To find a crystal with a band gap of 1.876 eV (within 0.300 eV) among 16 crystals that contain yttrium, I ran r2SCAN calculations in VASP, one candidate after another. Here are the candidates with their mean atomic mass, which we already know:

| candidate | mean atomic mass (u) |
|---|---|
| YAl2Ni (P4/mmm) | 50 |
| NaYS2 (R-3m) | 44 |
| YScAl2N4 (R-3m) | 30 |
| YIn3Te4 (I422) | 118 |
| Y2AlN3 (Immm) | 41 |
| Y2Sc2Ga2InN7 (Imm2) | 44 |
| Y3AlF12 (Im-3m) | 33 |
| YIr (CsCl type) | 141 |
| Y2Pd2Pb (P4/mbm) | 120 |
| YSc2In2N5 (C2/c) | 48 |
| YTeCl (P6_3mc) | 84 |
| YInTeSe (Ima2) | 103 |
| KYSn2O6 (Amm2) | 46 |
| YAlF6 (P4/mmm) | 29 |
| Y4P2Se3 (P-6m2) | 73 |
| YAuO2 (P6_3/mmc) | 79 |

For crystals that contain yttrium, previous results suggest that where the mean atomic mass is higher, the band gap is mostly smaller. I let that guide the search. Y2Pd2Pb was calculated first and gave a band gap of 0.000 eV. Too low, so I moved to a crystal with a lower mean atomic mass, namely YTeCl (84 u), which gave 1.980 eV. This crystal fits the target, so no further candidates needed checking.